Calculations with WC in GPAW are used to find the share of S replaced by Se at which MnPtS4 (single layer) has a band gap of 0.39 eV, within 0.01 eV. A prior relaxation with PBE provided the crystal structures for these calculations. The workflow accepts 0, 25, 50, 75 and 100 % as settings and no others.

Starting at 75 %, the run returns 0.36 eV.

With one result too low and no direction known, the next run goes to 25 %. It gives 0.53 eV.

Between 25 % and 75 % the result crosses the target, so 50 % is tried next and gives 0.39 eV.

That lies within the tolerance, which ends the search.